# Screening crystals of space group Amm2 for a target mean nearest-neighbour distance

I was looking for one among 11 crystals of space group Amm2 with a mean nearest-neighbour distance of 2.53 Å, to within 0.02 Å. Each candidate was calculated in turn in VASP using LDA. For every candidate the mean atomic mass was already available, as listed below.

```
candidate      mean atomic mass (u)
AlIn3As4                         84
AlIn3Sb4                        107
Ba2HfTiO6                        60
TiTaSi4                          57
CuRuBC                           47
Sr2ScNbO6                        41
Ga4P3N                           48
CrWB2                            64
Sc2ZrHfIn2Co4                    82
Ni2Ru                            73
TaNbAg2O6                        59
```

Among crystals of space group Amm2, earlier results showed mean atomic mass and mean nearest-neighbour distance mostly rising together: a higher mean atomic mass usually meant a larger mean nearest-neighbour distance. This guided the choice.

First I calculated Ni2Ru. Its mean nearest-neighbour distance was 2.47 Å. The result was below the target, so the next candidate needed a higher mean atomic mass. I chose Sc2ZrHfIn2Co4 (82 u), which gave 2.55 Å. That was within the tolerance of the target, so this crystal was the one I was looking for.